We search 11 films with (110) faces for a surface energy of 0.32 J/m², allowing 0.02 J/m². The surface energy of each candidate is computed separately with PET-OMat-S+D3(BJ) in UPET.

The table lists the mean nearest-neighbour distance for each candidate, taken from earlier calculations.

| candidate | crystal structure | film | mean nearest-neighbour distance (Å) |
|---|---|---|---|
| CdSiBi2(110) | I-42d | 9.2 Å | 2.735 |
| ZnS(110) | zinc blende | 13.3 Å | 2.300 |
| MgSnAs2(110) | I-42d | 6.5 Å | 2.599 |
| InAgS2(110) | I-42d | 6.2 Å | 2.443 |
| InAs(110) | zinc blende | 10.8 Å | 2.643 |
| CuInS2(110) | I-42d | 7.8 Å | 2.296 |
| In2Ge2O7(110) | C2/m | 5.3 Å | 1.838 |
| KCl(110) | rock salt | 6.6 Å | 3.103 |
| ZnTe(110) | zinc blende | 10.9 Å | 2.610 |
| Rb2ICl(110) | P4/mmm | 11.7 Å | 3.466 |
| CdS(110) | zinc blende | 18.8 Å | 2.515 |

Earlier results for films with (110) faces show that those with a larger mean nearest-neighbour distance mostly have a lower surface energy. This guides the choice of candidates. The first result, for ZnS(110), is 0.69 J/m². The result exceeds the target. We move to a larger mean nearest-neighbour distance and take KCl(110) (3.103 Å), which yields 0.37 J/m². Too high. The next choice is Rb2ICl(110), whose mean nearest-neighbour distance of 3.466 Å is larger, and its result is 0.22 J/m². The search ends without a match. From the results so far and the rule that guided the search, the wanted crystal should have a mean nearest-neighbour distance between 3.103 Å and 3.466 Å, but none of the untried candidates lies in that range. The closest result was that of KCl(110), at 0.37 J/m².